For Si3N4 (P6_3/m), we searched for the biaxial strain in the (11-20) plane at which the band gap equals 4.8 eV to within 0.1 eV, using SCAN as implemented in VASP. The geometries entering these calculations come from a prior relaxation with PBEsol. The setting can take only the values 0, +0.75, +1.5 and +2.25 %, and no other values were available for the calculations.

The first run, at 0 %, gives 5.0 eV. Because the first run was made at an extreme setting and its value came out too high, the search can move in one direction only. With +1.5 %, the result is 4.6 eV. The linear estimate based on the last two runs is about +0.75 %. At +0.75 %, the nearest setting available, the result is 4.8 eV. This is within the tolerance, so the search is complete.